**Search among crystals of space group Immm for a given volume per atom**

We search 13 crystals of space group Immm for a volume per atom of 10.19 Å³, within 0.70 Å³. One candidate is calculated at a time, with PBEsol in VASP.

For all candidates, the mean atomic mass is known in advance:

```
candidate,mean atomic mass (u)
EuZnSn,112.0
InSb,118.3
InBi,161.9
NiAg2,91.5
VCu2,59.3
NiPd2Si6,48.9
Ge5Se3S2,66.4
Ti3Nb2N5,39.9
Cd2HgF6,59.9
WMoSi2O8,38.7
Y3Se2S,76.1
La2ScS3,69.8
Cd3Se2S,87.9
```

Among crystals of space group Immm, a higher mean atomic mass mostly goes with a larger volume per atom. Earlier results show this, and the search uses it. First candidate: La2ScS3. Result: 22.03 Å³. Too high. We pick a candidate with a lower mean atomic mass, WMoSi2O8 (38.7 u). The result is 9.35 Å³. The last two results give a linear estimate: a mean atomic mass of about 40.8 u. Of the candidates left, Ti3Nb2N5 is closest, at 39.9 u. It gives 9.80 Å³. This crystal is the match. The search took three runs.